# Screening crystals of space group Cm by maximum zone-centre phonon frequency without LO shift

Here the question is which of 11 crystals of space group Cm reaches a maximum zone-centre phonon frequency without LO shift of 402 cm⁻¹, within 20 cm⁻¹. We answer it by calculating one candidate after another with MACE-MPA-0 in MACE 0.3.16. For each candidate, earlier calculations already provide the bulk modulus. The following table summarises these values.

```
candidate    bulk modulus (GPa)
Ir8Si7Ge                  192.8
ScInSe3                    27.8
SiGe                       78.3
Ta5WN3                    297.6
Si4GeSn                    59.0
GaIn4Sb4As                 43.2
Al2Cd3SnO8                141.4
Ta3Si4Ge2C5               132.0
AlGa3Sb2N2                 48.0
Sc3Ga2InN6                194.7
Y3Sc2AlN6                 173.6
```

The choice follows a trend from earlier results for crystals of space group Cm: those with a higher bulk modulus mostly have a higher maximum zone-centre phonon frequency without LO shift.

The search starts with Ir8Si7Ge, whose maximum zone-centre phonon frequency without LO shift comes out at 436 cm⁻¹.

That is too high, so the next candidate has a lower bulk modulus: Al2Cd3SnO8, at 141.4 GPa. It gives 649 cm⁻¹.

The result for Al2Cd3SnO8 moves away from the target, against the rule of thumb, so the bulk modulus is not all that matters. The search goes on. Since the value is too high, the search moves to ScInSe3, whose bulk modulus is lower at 27.8 GPa. Its result is 255 cm⁻¹.

The last two results, joined by a straight line, reach the target at a bulk modulus of about 70.2 GPa. Next comes SiGe, the closest left at 78.3 GPa, which gives 401 cm⁻¹.

This crystal is the one the search looks for, so the search ends.